Tuning the density of CdBr2 (R-3m) by biaxial strain in the (0001) plane

We want the biaxial strain in the (0001) plane that brings the density of CdBr2 (R-3m) to 5.04 g/cm³, give or take 0.01 g/cm³. Calculations with rev-vdW-DF2, run in VASP 6.6.1, are used to find it. For reference, the available settings are -1.2, 0, +1.2 and +2.4 %, and no others.

First run at -1.2 %: 5.25 g/cm³.

Because stretching a crystal usually lowers its density, and the current value is too high, +1.2 % is the setting to try next. It gives 5.10 g/cm³.

By a linear estimate the target sits at about +2.2 %, so the next run is at the nearest available setting, +2.4 %. Result: 5.04 g/cm³.

Inside the tolerance, so no further runs are needed. Three runs in all.